Goal: find the pressure at which the lattice parameter a of YNbO4 (P-4m2) is 3.533 Å, give or take 0.003 Å. The calculations are done with PBEsol in ABINIT 10.8.3. The available settings are 0, 4, 8 and 12 GPa, and no others can be run.

The first result, at 0 GPa, is 3.554 Å.
We know that pressure usually shortens the lattice parameters. With the current value too high, that points toward 8 GPa, which comes out at 3.517 Å.
A linear estimate based on the last two runs lands at about 4.5 GPa. The run at the nearest setting, 4 GPa, gives 3.535 Å.
The target of 3.533 Å is met within the tolerance, and the search ends here.